Search over pressure for a wanted extinction coefficient at 589 nm of CaAg2S2 (P-3m1)

It was to be found at which pressure the extinction coefficient at 589 nm of CaAg2S2 (P-3m1) comes to 0.13, within 0.01. For this, calculations were run with r2SCAN (shifted to the HSE03 gap) in VASP 6.6.1. Runs can only be carried out at the following settings: 0, 5, 10 and 20 GPa.

A first run was made at 0 GPa and gave 0.22. Since the first run already used an extreme setting and its value came out too high, the search could only continue in one direction. The next run was made at 10 GPa, which gave 0.13. The tolerance is met by this value, so the search was concluded.